## A target Fermi velocity among crystals of space group Cmmm

Which of 9 crystals of space group Cmmm has a Fermi velocity of 5.04 ×10⁵ m/s, within 0.10 ×10⁵ m/s? We calculate the Fermi velocity for one candidate at a time, with PBE in VASP. For each candidate, earlier calculations provide the volume per atom. We list these values below.

| candidate | volume per atom (Å³) |
|---|---|
| TaMo | 16.9 |
| V3Ga | 13.9 |
| ZrHf | 22.6 |
| CoNi2Pd | 12.2 |
| VMo | 14.6 |
| FeCo2Ni | 11.1 |
| PtIr3 | 14.8 |
| TaW | 17.0 |
| TaCr | 15.1 |

Among crystals of space group Cmmm, a larger volume per atom mostly goes with a higher Fermi velocity, as earlier results show. This guides our next pick.

First we calculate FeCo2Ni. We get 2.86 ×10⁵ m/s. Too low. TaCr has a larger volume per atom, 15.1 Å³. Its result is 5.07 ×10⁵ m/s. That matches the target of 5.04 ×10⁵ m/s, and we stop here after two runs.